### Screening crystals that contain copper for a target maximum zone-centre phonon frequency without LO shift

Among 15 crystals that contain copper, a crystal is sought whose maximum zone-centre phonon frequency without LO shift equals 674 cm⁻¹ to within 20 cm⁻¹. Candidates are calculated one after the other with CHGNet 0.3.0 in the chgnet package.

Values of the mean nearest-neighbour distance, known from earlier calculations, are tabulated below for all candidates.

| candidate | mean nearest-neighbour distance (Å) |
|---|---|
| Cu3Pd (Cu3Au type) | 2.6254 |
| SrCu2O3 (Cmmm) | 2.0291 |
| Mg2Cu (antifluorite) | 2.7012 |
| CuAu (P4/mmm) | 2.7106 |
| LaScCuO4 (I4mm) | 1.9940 |
| Ca2Cu3O5 (Immm) | 2.0504 |
| CuGeO3 (R-3) | 1.9186 |
| NiCuO4 (Imma) | 1.8935 |
| GaInCuO4 (R3m) | 1.9979 |
| Cu2Ir (CdI2 type) | 2.6052 |
| CuSn (NiAs type) | 2.6341 |
| AlCuO2 (P6_3/mmc) | 1.8871 |
| Cu3WPb3Sb2O14 (P321) | 1.9824 |
| CuSeO4 (Cmcm) | 1.7280 |
| CdCuO2 (P4/mmm) | 2.2714 |

Among crystals that contain copper, a larger mean nearest-neighbour distance has mostly gone with a lower maximum zone-centre phonon frequency without LO shift in earlier results, and the search makes use of this.

The first candidate is CuAu, whose maximum zone-centre phonon frequency without LO shift comes out as 138 cm⁻¹. Since the value is too low, a candidate with a smaller mean nearest-neighbour distance follows, namely AlCuO2 with 1.8871 Å. The calculation gives 702 cm⁻¹. A straight line through the last two results puts the target at a mean nearest-neighbour distance of about 1.9280 Å. CuGeO3 comes nearest among those left, at 1.9186 Å. It gives 655 cm⁻¹. This candidate meets the target of 674 cm⁻¹: CuGeO3 gives 655 cm⁻¹. The search required three runs.